Setting the strain normal to the plane of ZnCo6GeC2 (P4/mmm): a search over biaxial strain in the (001) plane

Target: a strain normal to the plane of −1.1 % for ZnCo6GeC2 (P4/mmm), within 0.1 %. Variable: biaxial strain in the (001) plane. Method: r2SCAN in the unnamed code. The available settings are limited to -1.6, -0.8, +0.8 and +1.6 %.

The first run, at −1.6 %, gives 1.3 %.

A crystal that is stretched in a plane usually gets thinner across it. With the value too high, the next run uses −0.8 % and gives 0.6 %.

By a linear estimate the target lies at about +1.14 %. The next run is at the nearest available setting, +0.8 %: −0.6 %.

A straight line through the last two runs reaches the target at about +1.47 %. The nearest available setting, +1.6 %, gives −1.1 %.

The result lies within tolerance. Total: four runs.